### A worked search through crystals of space group Pmm2 for a given band gap

The question is which of 9 crystals of space group Pmm2 has a band gap of 4.57 eV, within 0.10 eV. It is answered by calculating the band gap of the candidates one by one, with HSE06@PBE in GPAW. For the relaxation of the crystal structures, which was done before these calculations, PBEsol had been used. For all candidates, the mean atomic mass is known in advance. It is given in the table below.

```
candidate    mean atomic mass (u)
CaZnAsI                        77
NaZr2BiO6                      51
CaHgAsI                       111
WSnO5                          55
Ga3InAs4                       78
BaCaHf2O6                      63
CaCdAsI                        89
Cs2Pb2H3Br3                    92
Ca2ZrSnO6                      39
```

In earlier results for crystals of space group Pmm2, crystals with a higher mean atomic mass mostly showed a smaller band gap. Candidates are therefore picked with this trend in mind.

The first candidate is Cs2Pb2H3Br3, for which a band gap of 1.57 eV is obtained.

A lower mean atomic mass should bring the value up, so NaZr2BiO6 is chosen, with 51 u. Its result is 4.64 eV.

The target, 4.57 eV, is met within the tolerance, so the search ends with this crystal after two runs.